The Young's modulus of AlN (wurtzite) is to reach 258.05 GPa within 2.00 GPa. The biaxial strain in the (0001) plane needed is found by calculations with PBEsol in Quantum ESPRESSO 7.5. The available settings are limited to 0, +1.5, +3 and +4.5 %.

First run at 0 % gives 299.00 GPa.

With the value from the extreme setting too high, the search moves inward to +1.5 %, which gives 289.35 GPa.

Moving further the same way, to +3 %, gives 276.62 GPa.

The last two runs, joined by a straight line, put the target near +5.2 %. At +4.5 %, the closest setting available: 259.34 GPa.

That matches 258.05 GPa within tolerance, and the search stops here, after four runs.